Among 12 films with (11-20) faces, we look for one with an electron affinity within 0.10 eV of 4.58 eV. Calculations with PBE in Quantum ESPRESSO 7.5 are run for one candidate at a time. The band gap of the candidates, from earlier calculations, is as follows.

| candidate | crystal structure | film | band gap (eV) |
|---|---|---|---|
| Ga2AsP(11-20) | R3m | 6.0 Å | 0.43 |
| Ga2In2SbAsN2(11-20) | – | 7 Å, Sb at the surface | 0.20 |
| SrPbF4(11-20) | R-3m | 4.2 Å | 5.19 |
| Na3BrCl2(11-20) | P-6m2 | 4.0 Å | 4.79 |
| AlGaAsN(11-20) | P3m1 | 9.0 Å | 0.15 |
| ZnS(11-20) | wurtzite | 3.8 Å | 3.11 |
| GaInAsP(11-20) | R3m | 12.4 Å | 0.94 |
| ScAlN2(11-20) | – | 9 Å, Al at the surface | 0.99 |
| SrTiNi2Sb2(11-20) | R3m | 8.6 Å | 0.17 |
| Ga2In3Sb4As(11-20) | R3m | 4.5 Å | 1.08 |
| ZnGeN2(11-20) | R3m | 6.4 Å | 0.72 |
| Al5As4P(11-20) | R3m | 8.0 Å | 1.20 |

For films with (11-20) faces, earlier results show that band gap and electron affinity mostly move in opposite directions: a larger band gap usually means a smaller electron affinity. The choice follows from this.

Our first choice is ScAlN2(11-20), and its electron affinity is 2.80 eV.

Too low. A smaller band gap should help, so the next candidate is AlGaAsN(11-20), with a band gap of 0.15 eV. It gives 4.61 eV.

This is the crystal we were looking for, so the search ends here.